I look for the pressure at which the mean nearest-neighbour distance of AlGaInN3 (P3m1) comes to 1.953 Å, within 0.001 Å, using PBE in VASP. Runs were possible only at 0, 1.5, 3 and 6 GPa, so the answer is limited to these settings.

I start at 0 GPa, which gives 1.965 Å.

So far the result is too high, and pressure usually brings the atoms closer together. I therefore tried 3 GPa next and got 1.954 Å. This result is within the tolerance, which ends the search after two runs.